Determination of the share of Be replaced by Si at which Be5Au (F-43m) attains a prescribed lattice parameter a

The aim is to identify the share of Be replaced by Si for which the lattice parameter a of Be5Au (F-43m) equals 6.4745 Å to within 0.0200 Å. This is addressed by calculations with VASP at the PBE level. The set of settings for which runs are possible is limited to 0, 2.5, 5 and 20 %.

The first calculation, at 5 %, gives 6.1888 Å. This value is too low. Since a single run does not show in which direction the setting must be changed, a second calculation is performed at 20 %, which gives 6.4616 Å. Since the deviation from 6.4745 Å is within the tolerance, this setting was accepted and the search was terminated after two runs.